# Films that contain sodium: screening by band gap

Among 13 films that contain sodium, one is sought whose band gap equals 5.403 eV to within 0.200 eV. Candidates are calculated in turn with PBE, using VASP. The table below gives, for each candidate, the mean nearest-neighbour distance obtained in earlier calculations.

```
candidate           crystal structure                    film  mean nearest-neighbour distance (Å)
Na3Ag2Cl5(11-20)                 R-3m                   8.1 Å                                2.657
Na2LiSn(10-10)               P6_3/mmc                   8.7 Å                                2.947
NaLa2Tl3(110)                       –  8 Å, La at the surface                                3.331
NaIn(110)                   CsCl type                  16.1 Å                                3.257
NaMnP(100)                     P4/nmm                   3.8 Å                                2.458
NaCuAs(11-20)                P6_3/mmc                   8.1 Å                                2.536
Na2Ag2TeO(100)                   Cmm2                  12.2 Å                                2.226
Cs3Na6B3Se2O7(100)                  –  9 Å, Se at the surface                                1.991
Na2LiF3(10-10)                  P-3m1                   5.5 Å                                2.022
Cs3Na6B3S2O7(100)                   –   9 Å, S at the surface                                1.969
NaBiF4(11-20)                    R-3m                   6.2 Å                                2.289
NaAlAsI(110)                     Fmmm                  14.7 Å                                2.687
NaLiCl2O8(010)                   Amm2                   6.8 Å                                1.576
```

Within films that contain sodium, earlier calculations show that a smaller band gap mostly accompanies a larger mean nearest-neighbour distance. Candidates are chosen with this in mind.

The search begins with NaAlAsI(110). Its band gap is calculated to be 0.590 eV.

Being too low, this result points to a crystal with a smaller mean nearest-neighbour distance. The choice falls on Cs3Na6B3S2O7(100) (1.969 Å), which yields 1.634 eV.

A smaller mean nearest-neighbour distance is called for, as the last value was too low. For NaLiCl2O8(010), with a mean nearest-neighbour distance of 1.576 Å, the calculation gives 5.411 eV.

This crystal is the one sought, and the search concludes after three runs.